Finding a target band gap among crystals of two elements

The search covers 10 crystals of two elements and looks for a band gap of 1.1 eV ± 0.2 eV. Each candidate gets its own HSE06@PBE calculation in GPAW. The geometries are those relaxed beforehand with r2SCAN+rVV10.

The mean atomic mass of every candidate is already known:

| candidate | mean atomic mass (u) |
|---|---|
| AlN (P6_3/mmc) | 20.49 |
| BN (zinc blende) | 12.41 |
| TlF (Pbcm) | 111.69 |
| MgO (rock salt) | 20.15 |
| GaN (P6_3/mmc) | 41.87 |
| InCl (Cmcm) | 75.13 |
| MoTe2 (P6_3/mmc) | 117.05 |
| BN (P6_3/mmc) | 12.41 |
| B2Te3 (R-3c) | 80.88 |
| SnCl2 (CdI2 type) | 63.20 |

In crystals of two elements, a higher mean atomic mass usually comes with a smaller band gap, according to earlier results. The search relies on this.

The first candidate is GaN, with a band gap of 2.5 eV.

Since the value is too high, we choose InCl, whose mean atomic mass is higher at 75.13 u. Its result is 1.4 eV.

By a straight line through the last two results, the target lies near a mean atomic mass of 84.20 u. Closest among those left is B2Te3 with 80.88 u, and it gives 1.0 eV.

This crystal meets the target of 1.1 eV. The search ends after three runs.